## Finding among crystals that contain carbon a crystal with a given elastic constant C44

The aim is to find, among 14 crystals that contain carbon, a crystal with an elastic constant C44 of 25.68 GPa, accepted within 6.00 GPa. Each candidate is calculated separately with PET-OMat-S, using UPET 0.3.1.

Earlier calculations provide the formation energy for every candidate, as shown in the following table.

```
candidate  structure  formation energy (eV/atom)
Ti4TaC5         R-3m                     -0.8542
Nb2RuC      P6_3/mmc                     -0.3156
TaSi5SnC5         P3                      0.3760
HfTi2CN2      I4/mmm                     -1.4750
TaSiC2         P-4m2                      0.1503
TaNbC2          R-3m                     -0.5826
ZrTaC2        P4/mmm                     -0.7996
Ti5C2N3       I4/mmm                     -1.4491
Ge5Sn2C         P3m1                      0.4588
ZnNi3C         Pm-3m                     -0.0864
VTlSnC          P3m1                      0.9386
ZrTiWC2          R3m                     -0.5964
Si2Ge5C3         R3m                      0.4694
TiRuWC        P6_3mc                     -0.3491
```

Among crystals that contain carbon, a higher formation energy has mostly gone with a lower elastic constant C44 in earlier results. This trend guides the choice of candidates.

Starting with ZrTiWC2, the calculated elastic constant C44 is 103.74 GPa.

Because the value is too high, the search turns to TaSiC2, which has a higher formation energy (0.1503 eV/atom). The calculation gives 48.67 GPa.

By a straight line through the two latest results, the target lies near a formation energy of 0.4620 eV/atom. So next is Ge5Sn2C, at 0.4588 eV/atom: 29.65 GPa.

This crystal is the one that was looked for, so the search ends here.